**A screen of crystals of space group Cmmm for a chosen phonon-limited resistivity at 300 K**

We search 11 crystals of space group Cmmm for one with a phonon-limited resistivity at 300 K of 67 μΩ cm to within 1 μΩ cm. Candidates are calculated one after another using PBEsol in the unnamed plane-wave code. The Drude plasma energy of each candidate is known from earlier calculations and is listed in the following table.

```
candidate  Drude plasma energy (eV)
TaMo                          8.033
In3Ni2Cu                      5.504
In3Ni2Ag                      5.447
Al3CuRu2                      4.447
ZrHf2N                        3.673
Nb3Au                         5.736
In3Ni2Au                      5.135
V5Sn                          3.183
TaNbMo4                       7.107
NbCo2Mo                       6.706
AgMo3                         6.685
```

Earlier results for crystals of space group Cmmm show that those with a higher Drude plasma energy mostly have a lower phonon-limited resistivity at 300 K. This tendency guides the choice among the candidates.

The search begins with ZrHf2N. Its phonon-limited resistivity at 300 K is 22 μΩ cm.

Since the result is too low, the next candidate should have a lower Drude plasma energy. We choose V5Sn, with 3.183 eV, and obtain 67 μΩ cm.

This crystal is therefore the one that was sought, and the search ends after two runs.